Runs with PBEsol in the unnamed plane-wave code are used to find the biaxial strain in the (010) plane at which the mean nearest-neighbour distance of TiPtSi (Pnma) equals 2.445 Å within 0.003 Å. Calculations are available only at the following settings: -2, -1, 0, +1 and +2 %.

Starting at -2 %, the run gives 2.429 Å. The value so far is too low. Since stretching a crystal usually moves its atoms apart, the next run moves to -1 %, which gives 2.446 Å. With this value inside the tolerance, no further runs are needed. The runs, interpolated, give about -1.06 % as the setting for exactly 2.445 Å.